## Required biaxial strain in the (0001) plane for a given density of AlInO3 (R32)

I want to know at what biaxial strain in the (0001) plane the density of AlInO3 (R32) comes to 5.81 g/cm³, within 0.01 g/cm³, and I determine this from revPBE+D3(BJ) calculations run in CP2K 2026.2. My runs are limited to -0.5, 0, +0.5 and +1 %.

At 0 % the result is 5.88 g/cm³. Status: the value is too high. From physics, stretching a crystal usually lowers its density. I therefore ran +0.5 % next, which returned 5.84 g/cm³. A straight line through the last two runs reaches the target at about +0.88 %. The nearest available setting is +1 %, which gives 5.81 g/cm³. That meets the target within tolerance. I ended the search after three runs.